**Finding the biaxial strain in the (0001) plane that gives Al2SeS (R3m) its wanted volume per atom**

At which biaxial strain in the (0001) plane does the volume per atom of Al2SeS (R3m) reach 22.506 Å³, within 0.060 Å³? Calculations with PBE+D3(BJ) in VASP 6.6.1 answer this. Only the settings -1.2, 0, +1.2 and +2.4 % are available for a run, and the search stays within them.

The first run, at 0 %, gives 22.889 Å³.

At this point the value is too high. The next run uses -1.2 %, because stretching a crystal usually gives it more volume, and it gives 22.478 Å³.

The result falls within the tolerance, which completes the search.